Finding a target band gap among crystals that contain zinc

We look for a crystal with a band gap of 1.218 eV within 0.090 eV among 12 crystals that contain zinc. Each candidate gets its own PBE+D3 calculation in SIESTA 5.4.2.

Earlier calculations supply the formation energy for all candidates. We list them in the table below.

| candidate | formation energy (eV/atom) |
|---|---|
| ZnCd3P8 (C222) | −0.148 |
| MgZn2O3 (Cm) | −2.005 |
| ZnSnO3 (R-3) | −1.574 |
| ZnCdSe2 (Pmc2_1) | −0.593 |
| MgZnCd2Te4 (P222_1) | −0.458 |
| ZnCdTe2 (P3m1) | −0.308 |
| MgZn2CdSi2O8 (C2/m) | −2.107 |
| ZnCdP2O6 (R3) | −1.529 |
| ZnHg4Se5 (I-4m2) | −0.296 |
| ZnS (wurtzite) | −0.882 |
| ZnHg2Te3 (Imm2) | −0.207 |
| MgZnSe2 (R3m) | −0.953 |

Among crystals that contain zinc, a higher formation energy mostly goes with a smaller band gap, according to earlier results. This guides our choice of candidates.

The first candidate is ZnCdP2O6, and its band gap comes out as 1.392 eV.

That is too high, so we take a crystal with a higher formation energy: MgZnSe2, with −0.953 eV/atom. It gives 1.799 eV.

This result for MgZnSe2 departs from the target despite its formation energy, so the rule of thumb has limits. The search goes on. We need a higher formation energy and take MgZnCd2Te4, with −0.458 eV/atom. It returns 1.290 eV.

With this the target 1.218 eV is reached, and this crystal is our answer. The search uses three runs.